**Search for the biaxial strain in the (001) plane that sets the in-plane stress of CuBS2 (I-42d)**

Using PBEsol in VASP 6.6.1, runs at several settings of the biaxial strain in the (001) plane are made until the in-plane stress of CuBS2 (I-42d) lies within 0.400 GPa of -5.152 GPa. Calculations are available only at -2.4, -1.2, +1.2 and +2.4 %.

The search begins at -1.2 %, with a result of -2.338 GPa.

The value so far is too high. Since more stretching needs more tensile stress, the next setting is -2.4 %, which gives -4.934 GPa. The result lies within the tolerance, so the search stops here.